### Matching a target maximum zone-centre phonon frequency without LO shift within crystals of space group Imm2

Which of 15 crystals of space group Imm2 has a maximum zone-centre phonon frequency without LO shift of 612 cm⁻¹, within 30 cm⁻¹? You calculate the maximum zone-centre phonon frequency without LO shift for one candidate at a time with SevenNet-0 in SevenNet. For each candidate we already know the bulk modulus from previous calculations, as the table shows.

```json
[
  {"candidate": "Zn4Cd3O7", "bulk modulus (GPa)": 114.2},
  {"candidate": "Ti2NbSnO8", "bulk modulus (GPa)": 184.8},
  {"candidate": "Cd2PbTe2Se", "bulk modulus (GPa)": 33.0},
  {"candidate": "Ga2InSb3", "bulk modulus (GPa)": 38.1},
  {"candidate": "YSc2In2N5", "bulk modulus (GPa)": 173.6},
  {"candidate": "AlGa2SbAs2", "bulk modulus (GPa)": 51.8},
  {"candidate": "W2MoN3", "bulk modulus (GPa)": 355.1},
  {"candidate": "MgSiO3", "bulk modulus (GPa)": 159.6},
  {"candidate": "CuAuSn2", "bulk modulus (GPa)": 73.2},
  {"candidate": "GaInCu2O4", "bulk modulus (GPa)": 138.2},
  {"candidate": "ZrHf3N4", "bulk modulus (GPa)": 265.7},
  {"candidate": "PtW3Si5", "bulk modulus (GPa)": 197.5},
  {"candidate": "HfSiGeSnO8", "bulk modulus (GPa)": 218.3},
  {"candidate": "TaW3Si7Ge", "bulk modulus (GPa)": 192.7},
  {"candidate": "Sc2Al2GaP5", "bulk modulus (GPa)": 73.5}
]
```

We pick candidates with a simple rule that holds for crystals of space group Imm2: a higher bulk modulus usually comes with a higher maximum zone-centre phonon frequency without LO shift. The search begins with YSc2In2N5. The calculation yields a maximum zone-centre phonon frequency without LO shift of 538 cm⁻¹. The value is too low. Next is PtW3Si5, whose bulk modulus of 197.5 GPa is higher, and the result is 325 cm⁻¹. The rule of thumb fails for PtW3Si5, whose result lies further from the target. Other factors besides the bulk modulus matter, and the search continues. To raise the value, you take ZrHf3N4, with a higher bulk modulus (265.7 GPa), and obtain 632 cm⁻¹. With 632 cm⁻¹, ZrHf3N4 is close enough to 612 cm⁻¹, and you stop after three runs.